At which pressure does the lattice parameter a of LaYGa2O6 (R32) come to 5.4564 Å, within 0.0060 Å? This question is addressed by MACE-MPA-0 calculations performed with MACE. Runs are available exclusively at 0, 5, 10 and 15 GPa, and no intermediate settings were examined.

An initial run at 0 GPa yields 5.5424 Å. The result to date is too high. It is established that pressure usually shortens the lattice parameters, so the search continues with 10 GPa, for which a value of 5.4578 Å is obtained. As this matches 5.4564 Å within the tolerance, the procedure is complete after two runs.